The aim here is to find the pressure at which Si5Ge4Sn (R3m) has a lattice parameter a of 4.0330 Å, to within 0.0030 Å. The runs were done with GFN1-xTB in tblite. Bear in mind that we can only look at 0, 1, 2 and 4 GPa, since those are the settings for which runs can be done here.

The search begins at 0 GPa, which gives 4.0524 Å. The value so far is too high. Since pressure usually shortens the lattice parameters, the next setting to try is 1 GPa, which gives 4.0339 Å. This is within the tolerance of the target, so the search stops here after two runs.